**A screen of crystals of three elements for a chosen minimum direct gap**

The task is to find, among 11 crystals of three elements, a crystal whose minimum direct gap is 1.26 eV, within 0.10 eV. Each candidate is calculated in turn with r2SCAN as implemented in VASP 6.6.1. As a guide, the known values of the mean atomic mass are listed below for each candidate.

```json
[
  {"candidate": "ScAlO3", "structure": "Cm", "mean atomic mass (u)": 23.99},
  {"candidate": "BaTiS3", "structure": "P3m1", "mean atomic mass (u)": 56.28},
  {"candidate": "Ca4Nb2O9", "structure": "P-3m1", "mean atomic mass (u)": 32.67},
  {"candidate": "WSnO4", "structure": "Pnna", "mean atomic mass (u)": 61.09},
  {"candidate": "NaGeI3", "structure": "R3m", "mean atomic mass (u)": 95.26},
  {"candidate": "Hf2SN2", "structure": "Immm", "mean atomic mass (u)": 83.41},
  {"candidate": "Al3GaP4", "structure": "Amm2", "mean atomic mass (u)": 34.32},
  {"candidate": "CaMg2As2", "structure": "P-3m1", "mean atomic mass (u)": 47.71},
  {"candidate": "ReTeS", "structure": "F-43m", "mean atomic mass (u)": 115.29},
  {"candidate": "ZrGeO4", "structure": "P-42_1m", "mean atomic mass (u)": 37.98},
  {"candidate": "LiBeAs", "structure": "P6_3/mmc", "mean atomic mass (u)": 30.29}
]
```

Among crystals of three elements, a higher mean atomic mass has mostly gone together with a smaller minimum direct gap in earlier results, and the choice of candidates is guided by this.

We start with ScAlO3, which gives 3.52 eV.

With the result above the target, we continue with NaGeI3, whose mean atomic mass is higher at 95.26 u. It gives 1.24 eV.

This crystal is therefore the one that was sought, and the search ends after two runs.